This part looks for a crystal among 10 crystals of space group P-43m whose net spin moment per atom is 0.670 μB, with a tolerance of 0.050 μB. Candidates are calculated one after the other with PBEsol, using VASP. The density of states near the Fermi level of each candidate is already known from earlier calculations and is listed in the table below.

| candidate | DOS within 0.2 eV of the Fermi level (states/eV per atom) |
|---|---|
| Mn4Se3S | 0.546 |
| Li3CrS4 | 0.458 |
| CrInF4 | 0.975 |
| KVCu3S4 | 0.462 |
| Fe4N | 1.198 |
| Mg4VN4 | 0.324 |
| KMnCu3S4 | 0.588 |
| Mg4ReN4 | 0.540 |
| VZn4N4 | 0.371 |
| Co4N | 1.091 |

For crystals of space group P-43m, previous calculations suggest that a higher density of states near the Fermi level usually goes together with a larger net spin moment per atom. The search made use of this trend.

The first calculation is for Li3CrS4 and gives 0.125 μB. The value is too low. The next choice is therefore KMnCu3S4, which has a higher density of states near the Fermi level of 0.588 states/eV per atom, and its result is 0.333 μB. This is too low, so the next candidate has a higher density of states near the Fermi level: CrInF4, with 0.975 states/eV per atom. It gives 0.500 μB. The result lies below the target, so Co4N is tried next, as its density of states near the Fermi level is higher (1.091 states/eV per atom). It gives 0.704 μB. With this value inside the tolerance, this crystal is the one that was looked for.